Our question concerns RuO2 (rutile): what biaxial strain in the (001) plane brings its density to 7.3 g/cm³, give or take 0.1 g/cm³? To find out, we run GFN1-xTB calculations in tblite. The set of possible settings is fixed: runs can be made at -3, -1.5, 0, +1.5 and +3 %, but not at any other value.

Our first run is at 0 %, and it comes out at 7.0 g/cm³. Our current result is too low, and we know that stretching a crystal usually lowers its density. This tells us which side of the range to search, and the next run, with -1.5 %, gives 7.1 g/cm³.

Fitting a straight line through the last two runs, we expect the target at about -4.5 %, so the next run is at -3 %, the nearest possible setting. It gives 7.3 g/cm³. This result is within the tolerance, which completes the search.

The following table gathers the runs just described, keeping the order in which they were done.

| strain (%) | density (g/cm³) |
|---|---|
| 0 | 7.0 |
| -1.5 | 7.1 |
| -3 | 7.3 |